We want the density of NbFeSb (half-Heusler) to equal 8.639 g/cm³, within 0.010 g/cm³. The setting we vary is the strain along [001] under uniaxial stress. Each run is a PBEsol calculation in ABINIT. Keep in mind that only a few settings are available. They are 0, +1.5, +3 and +4.5 %.

Let us start with 0 %. The result is 8.785 g/cm³. The current value is too high. Here the physics helps, since stretching a crystal usually lowers its density. The next setting is therefore +3 %. It gives 8.645 g/cm³. That is what we wanted. The target of 8.639 g/cm³ is reached within the tolerance, and the search ends after two runs.